**Finding the share of Sn replaced by Pb that gives BaSnS2 (P2_1/c) a chosen lattice parameter b**

For BaSnS2 (P2_1/c), I searched for the share of Sn replaced by Pb that gives a lattice parameter b of 12.6413 Å within 0.0200 Å, using calculations with r2SCAN in VASP 6.6.1. My calculations are limited to the settings 0, 25, 50, 75 and 100 %.

I started at 75 % and got 12.5682 Å. The first result was too low. To see which direction would bring it up, I also calculated at 100 % and got 12.6422 Å. The result is within the tolerance, which ended the search after two runs.